This section looks for a volume per atom of 39.4 Å³, within 1.0 Å³, among 12 crystals that contain potassium. We compute the volume per atom of each candidate separately, with PBEsol in VASP 6.6.1. The table below gives the known mean atomic mass of each candidate.

```json
[
  {"candidate": "Cs2KHoCl6 (Fm-3m)", "mean atomic mass (u)": 68.3},
  {"candidate": "KCrCuN2 (P-4m2)", "mean atomic mass (u)": 36.5},
  {"candidate": "K2CuPbCl6 (Fm-3m)", "mean atomic mass (u)": 56.2},
  {"candidate": "KTi2BiO6 (I-42m)", "mean atomic mass (u)": 44.0},
  {"candidate": "K8Se3S (Pm-3m)", "mean atomic mass (u)": 48.5},
  {"candidate": "KI (Cmcm)", "mean atomic mass (u)": 83.0},
  {"candidate": "K3SbO4 (P-43n)", "mean atomic mass (u)": 37.9},
  {"candidate": "K3BiCl6 (Fm-3m)", "mean atomic mass (u)": 53.9},
  {"candidate": "KNi2Sb2P2 (Immm)", "mean atomic mass (u)": 66.0},
  {"candidate": "KBrO3 (R3m)", "mean atomic mass (u)": 33.4},
  {"candidate": "K2Te (Pnma)", "mean atomic mass (u)": 68.6},
  {"candidate": "KS (rock salt)", "mean atomic mass (u)": 35.6}
]
```

In earlier results for crystals that contain potassium, the mean atomic mass and the volume per atom mostly rise together. A higher mean atomic mass thus points to a larger volume per atom. This guides the choice.

K8Se3S is calculated first. It gives 35.9 Å³. Since the result is too low, K3BiCl6 comes next. Its mean atomic mass of 53.9 u is higher. The calculation gives 34.9 Å³. For K3BiCl6, the value moved away from the target, contrary to the rule of thumb. The mean atomic mass alone does not decide the result. We continue. Since the result is too low, KNi2Sb2P2 comes next. Its mean atomic mass of 66.0 u is higher. The calculation gives 22.1 Å³. KNi2Sb2P2 does not follow the rule of thumb. Its result is further from the target. Other factors besides the mean atomic mass must matter. We go on. Since the result is too low, K2Te comes next. Its mean atomic mass of 68.6 u is higher. The calculation gives 39.7 Å³. This meets the target of 39.4 Å³, so the search ends here.